I am looking for the share of N replaced by C at which the volume per atom of ZrN (rock salt) comes to 12.360 Å³ (within 0.050 Å³), using PET-OMAD-S in UPET 0.3.1. For this question I am limited to the settings 0, 25, 50, 75 and 100 %, and I cannot place runs between them.

I started at 50 %, which gives 12.230 Å³.
The value is too low so far. With only one point the direction is unknown, so next I calculated at 100 % and got 12.719 Å³.
Drawing a straight line through the last two results, I estimate the target at roughly 63 %. I ran the closest available setting, 75 %, and got 12.464 Å³.
No setting meets the tolerance. The target of 12.360 Å³ lies between the results for 50 % and 75 %, which are neighbours among the available settings, but neither result is close enough. The closer of the two is 75 %, at 12.464 Å³. A straight line between the two results reaches the target at about 64 %.